To find the biaxial strain in the (0001) plane that brings the mean nearest-neighbour distance of AlGaInP3 (P3m1) to 2.3846 Å (within 0.0008 Å), I ran a series of PBEsol calculations with the unnamed code. You can't pick an arbitrary value here. Runs are possible only at 0, +1, +2 and +3 %.

A first calculation at +2 % comes out at 2.3954 Å. At this point the result is too high. The physics helps here: stretching a crystal usually moves its atoms apart. So 0 % is the sensible next step, and it returns 2.3845 Å.

The result is within the tolerance around the target, which ends the search after two runs. Interpolated between the runs, the setting for exactly 2.3846 Å is about +0.02 %.